Here we search 10 crystals of three elements for a minimum direct gap of 0.48 eV, allowing 0.10 eV either way. Every calculation is a PBE run in GPAW, made for one candidate before moving on. The crystal structures had been relaxed beforehand with PBEsol.

Each candidate's mean atomic mass is available in advance, and the values are set out below.

| candidate | structure | mean atomic mass (u) |
|---|---|---|
| CsCuI3 | C222_1 | 115.4 |
| Li8SnO6 | P6_3cm | 18.0 |
| SnSeS | Cm | 76.6 |
| BeSnP2 | I-42d | 47.4 |
| K4PbI6 | Pbam | 102.3 |
| In5As2P3 | Imm2 | 81.7 |
| AlGaO3 | Cm | 28.9 |
| LuScF6 | P2/m | 41.7 |
| PbTiO3 | I4/m | 60.6 |
| CaZrO3 | cubic perovskite | 35.9 |

Among crystals of three elements, a higher mean atomic mass has mostly gone with a smaller minimum direct gap in earlier results, and this guides which candidate to try.

We begin with In5As2P3, and its minimum direct gap is found to be 0.20 eV.

That is too low, so we turn to a crystal with a lower mean atomic mass: SnSeS, whose mean atomic mass is 76.6 u. It gives 0.47 eV.

This is the crystal we were looking for, so the search ends here.